# SiGeSn2O8 (P2/m): adjusting biaxial strain in the (001) plane to reach a given band gap

At what biaxial strain in the (001) plane does SiGeSn2O8 (P2/m) have a band gap of 1.01 eV, to within 0.01 eV? I find out with calculations in VASP 6.6.1, using PBEsol. Before these calculations I relaxed the crystal structures with a different method, PBE. The available settings are limited to 0, +0.75, +1.5 and +2.25 %. No other settings can be run.

The run at 0 % comes first and gives 1.10 eV. I began at an extreme setting, and the value came out too high. That leaves the settings on a single side, and of these I take +0.75 % next. The result is 1.01 eV. The result falls inside the tolerance, and I stop the search at this point.